For BN (P6_3/mmc), the biaxial strain in the (0001) plane is varied until the band gap reaches 3.53 eV within 0.01 eV. Each run is a rev-vdW-DF2 calculation in VASP. The data set covers -1, -0.5, 0, +0.5 and +1 % and no intermediate settings.

The search opens with a run at 0 %, which gives 3.48 eV. This is too low, and one run does not show which way to go, so a second run follows at −0.5 %. It gives 3.53 eV. With 3.53 eV at −0.5 %, the target of 3.53 eV is met, and the search ends after two runs.